The question is which of 11 crystals that contain indium has an elastic constant C11 of 128 GPa, within 10 GPa. Candidates were calculated one after another with PET-OMAD-S using UPET.

Earlier calculations have provided the volume per atom for each candidate. These values are given below.

```
candidate    structure  volume per atom (Å³)
LiIn2Pd        Heusler                  17.3
InAg6AuS4          R-3                  19.4
AlInAs2          P-4m2                  25.4
ScAlIn2N4         R-3m                  11.1
AlGa2In3As6       P31m                  25.5
InCuAu2          P-6m2                  17.0
AgInTe2          I-42d                  33.2
In2CuSn2        I4/mmm                  22.7
Ga3In4As2P5        R3m                  23.9
AlGaIn4P6         P3m1                  23.7
InMo6As           Pm-3                  15.5
```

Earlier results for crystals that contain indium show that those with a larger volume per atom mostly have a lower elastic constant C11. This relation was used to guide the choice of candidates.

The first candidate is InAg6AuS4, whose elastic constant C11 was calculated as 72 GPa. This result is too low, so a candidate with a smaller volume per atom was taken next: LiIn2Pd, with a volume per atom of 17.3 Å³. It gave 89 GPa. A straight line through the last two results indicates a volume per atom near 12.5 Å³. Among those left, ScAlIn2N4 (11.1 Å³) is nearest and gave 356 GPa. The two most recent results, joined by a straight line, point to a volume per atom of roughly 16.4 Å³. InCuAu2, with 17.0 Å³, is the nearest remaining candidate, and its calculation gave 132 GPa. With this, the sought crystal was found after four runs in total.